The target is a mean nearest-neighbour distance of 2.7410 Å for ZnCdHg2Te4 (Pmm2), within 0.0005 Å. The setting to vary is the strain along [001] under uniaxial stress. Each run uses r2SCAN in VASP 6.6.1. The available settings are -2.4, -1.2, 0, +1.2 and +2.4 %, and no others.

Start at 0 %. The result is 2.7460 Å. At this point the value is too high. The next setting follows from a known fact: stretching a crystal usually moves its atoms apart. So we take -2.4 %. This gives 2.7408 Å. This is within the tolerance of the target value. We stop here after two runs. Between the runs, the value would be exactly 2.7410 Å at about -2.31 %.